At which strain along [11-20] under uniaxial stress does the mean nearest-neighbour distance of Mg3Sb2 (P-3m1) come to 2.8723 Å, within a tolerance of 0.0006 Å? Calculations with PBEsol, carried out in VASP, are used to answer this. Runs were possible at -1.5, -1, -0.5 and 0 % only, and the discussion below is confined to these settings.

The search begins at 0 %, where the result is 2.8768 Å. At −1 %, the calculation gives 2.8685 Å. This setting was selected because the preceding value was too high and because stretching a crystal usually moves its atoms apart.

Drawing a straight line through the two most recent results, the target would be met at approximately −0.54 %. The calculation is therefore made at −0.5 %, the nearest available setting, and gives 2.8726 Å. With this result, the target of 2.8723 Å is met within the tolerance, and the search concludes after three runs.